Calculations with PBE+D3(BJ) in GPAW search 10 crystals that contain hydrogen for a density of states near the Fermi level of 0.147 states/eV per atom, within 0.020 states/eV per atom. One candidate is calculated at a time.

Each candidate's mean atomic mass is known beforehand, as listed below.

```
candidate  structure  mean atomic mass (u)
NiSnH3          Cmcm                  36.1
CoSnH3          Cmcm                  36.1
CdHgH2F2        Cmmm                  58.8
VAsH            P3m1                  42.3
TaNbH2S6          R3                  46.8
NbSbH8          C2/m                  22.3
TaNbH2Se6         R3                  75.0
Li2PH2Cl        Amm2                  13.7
AsHSe3           R-3                  62.6
AlCuH4          Cmmm                  15.8
```

Among crystals that contain hydrogen, a higher mean atomic mass mostly goes with a higher density of states near the Fermi level, according to earlier results. The search made use of this.

The first candidate is TaNbH2S6. Its density of states near the Fermi level is 0.239 states/eV per atom. This exceeds the target. NiSnH3 is chosen next, since its mean atomic mass of 36.1 u is lower. The result is 0.137 states/eV per atom. This crystal is therefore the one sought.